## Locating the share of Nb replaced by Ta at which NbGe2 (P6_222) reaches a target lattice parameter c

Calculations with r2SCAN in VASP determine the share of Nb replaced by Ta at which NbGe2 (P6_222) has a lattice parameter c of 6.748 Å, to within 0.002 Å. Runs are available only at 0, 33.3, 66.7 and 100 %.

Starting at 0 %, the calculation gives 6.772 Å. Run one sat at the edge of the available settings and came out too high. With one side left to search, 66.7 % is next. Result: 6.752 Å. Not far enough yet. Continuing in the same direction to 100 %: 6.743 Å. Settings 66.7 % and 100 % are neighbours, and the target 6.748 Å falls between their results. Both lie outside the tolerance, so no setting is accepted. 66.7 % comes closest, with 6.752 Å. By linear interpolation the target corresponds to roughly 81 %.